Here is our question. At which biaxial strain in the (001) plane does the mean nearest-neighbour distance of Al4As3P (Amm2) reach 2.4005 Å, within 0.0009 Å? We answer it with PBEsol calculations in GPAW. Only the following settings can be chosen for a run: -2.4, -1.6, -0.8 and 0 %.

At 0 %, the first calculation yields 2.4191 Å. The current value is too high. Here the physics helps, since stretching a crystal usually moves its atoms apart. The next setting is therefore -0.8 %. It gives 2.4129 Å. From the last two runs, a linear estimate gives about -2.40 %. The nearest available setting is -2.4 %. It yields 2.4005 Å. We have hit the target within the tolerance. The search is over.